# Finding a crystal with a set ionisation energy among films with (010) faces

This section searches 14 films with (010) faces for an ionisation energy of 4.594 eV, within 0.090 eV. Each candidate is calculated in turn with HSE06@PBE in GPAW. A prior relaxation with PBE provided the structures for these calculations. The table shows the band gap for each candidate. These values were obtained in earlier calculations.

| candidate | crystal structure | film | band gap (eV) |
|---|---|---|---|
| Ba2LaTaO6(010) | C2/m | 9.2 Å | 3.631 |
| Ge3TeSeS(010) | Cm | 8.0 Å | 1.147 |
| CaMgC4(010) | Cm | 7.4 Å | 4.111 |
| ZnCd2Se2S(010) | Cm | 6.3 Å | 2.527 |
| AlGa3As2P2(010) | Cm | 4.0 Å | 2.524 |
| AlGaIn2As4(010) | Cm | 10.5 Å | 1.407 |
| TlAgTe(010) | Pnma | 7.4 Å | 1.492 |
| Al2Ga2AsP3(010) | Cm | 5.9 Å | 1.765 |
| AlB2N3(010) | Cm | 5.3 Å | 3.744 |
| LiSbSe2(010) | P2_1/m | 8.6 Å | 0.960 |
| SnPb2S3(010) | P2_1/m | 6.3 Å | 0.914 |
| BaI2(010) | Pnma | 10.9 Å | 5.083 |
| MgZnO2(010) | Cm | 5.0 Å | 3.789 |
| LaBO3(010) | P2_1/m | 7.7 Å | 6.095 |

Within films with (010) faces, the ionisation energy is mostly higher where the band gap is larger. This rule from earlier results directs the search. Candidate 1 is Ba2LaTaO6(010), with an ionisation energy of 6.244 eV. The result is too high. So the search turns to a smaller band gap. The choice is SnPb2S3(010), at 0.914 eV. Its result is 4.656 eV. The tolerance is met. The search ends after two runs.